### Searching crystals with the rock-salt structure for a wanted Fermi velocity

Using LDA (VWN) in FLEUR MaX-R8.1, we calculate the Fermi velocity of 13 crystals with the rock-salt structure, one at a time, until we find one at 8.363 ×10⁵ m/s within 0.300 ×10⁵ m/s. Before these calculations, all structures were relaxed with r2SCAN.

For every candidate, the mean atomic mass is known in advance and listed below.

```
candidate  mean atomic mass (u)
ZnS                        48.7
SiSn                       73.4
VC                         31.5
CdTe                      120.0
TaC                        96.5
GaP                        50.3
BeTe                       68.3
GaSb                       95.7
AlAs                       51.0
NbS                        62.5
VN                         32.5
GaAs                       72.3
LiO                        11.5
```

We can use what earlier results tell us about crystals with the rock-salt structure. In these, the ones with a higher mean atomic mass mostly also have a higher Fermi velocity, and this steers the search. The first candidate is ZnS, and its Fermi velocity comes out at 3.742 ×10⁵ m/s. The value lies below the target, so we turn to GaSb, whose mean atomic mass of 95.7 u is higher. It comes out at 11.484 ×10⁵ m/s. A straight line through the last two results puts the target at a mean atomic mass of about 76.8 u. Of the candidates left, SiSn comes nearest (73.4 u), and it gives 12.815 ×10⁵ m/s. SiSn did not behave as the rule of thumb suggested: its result moved away from the target. So the mean atomic mass is not the whole story, and we keep searching. We are too high, which points to a crystal with a lower mean atomic mass. With 50.3 u, GaP fits, and it gives 8.363 ×10⁵ m/s. This is the crystal that meets the target, found after four runs.